Using MACE-MPA-0 in MACE, runs on Hf4WSi5 (R-3m) are made at several values of pressure until the lattice parameter c comes to 44.489 Å, within 0.060 Å. Only the settings 0, 3, 6 and 9 GPa were available for the calculations.

A first calculation was made at 3 GPa. It gave 44.647 Å. It is known that pressure usually shortens the lattice parameters. As the present value is too high, the search moved to 9 GPa, which gave 44.051 Å. According to a linear estimate based on the last two runs, the target lies at about 4.6 GPa. The nearest possible setting is 6 GPa, and it gave 44.368 Å. The target of 44.489 Å is bracketed by the results for 3 GPa and 6 GPa, which are neighbours among the available settings. Both miss the tolerance, so no setting is accepted. The result for 6 GPa is the closest, at 44.368 Å. By linear interpolation the target would be reached at about 4.7 GPa.

The table below records each of these runs in the sequence in which it was performed.

```
pressure (GPa),c (Å)
3,44.647
9,44.051
6,44.368
```